Our task is to find a crystal. It should have a band gap of 1.5 eV, within 0.1 eV. The candidates are 10 crystals that contain barium, and we calculate them one by one with PBE in CP2K. Each candidate has a known mean atomic mass. The following table lists them.

```
candidate     structure  mean atomic mass (u)
KBa4Bi3O         I4/mcm                 136.8
BaZrSeO2         P4/mmm                  67.9
BaSrO2           P4/mmm                  64.2
BaTiO3               Pm                  46.6
Ba2VSbO6           Amm2                  54.3
BaSrZrTiO6         Pmm2                  46.0
BaPbTeSe            R3m                 137.8
Ba6Sr6Pb4S3O       Fmm2                 114.5
Ba3Sr3Pb2S2       P-4m2                 115.3
BaSrHf2O6         Fm-3m                  67.8
```

We can use earlier results for crystals that contain barium. In these, a higher mean atomic mass usually comes with a smaller band gap. So the mean atomic mass helps us choose.

Our first choice is KBa4Bi3O. For it we obtain 0.7 eV.

The result is below what we want. We turn to Ba6Sr6Pb4S3O, which has a lower mean atomic mass of 114.5 u. Its calculation gives 0.0 eV.

With Ba6Sr6Pb4S3O, we got further from the target. The rule of thumb did not work here. Other things besides the mean atomic mass matter. The search goes on. To raise the result, a candidate with a lower mean atomic mass is needed, and BaSrHf2O6 (67.8 u) is calculated next, giving 3.6 eV.

The target is lower than this. We move to a crystal with a higher mean atomic mass. That is BaZrSeO2, at 67.9 u. The result is 1.6 eV.

That is a match. The crystal meets the target of 1.5 eV, and the search ends after four runs.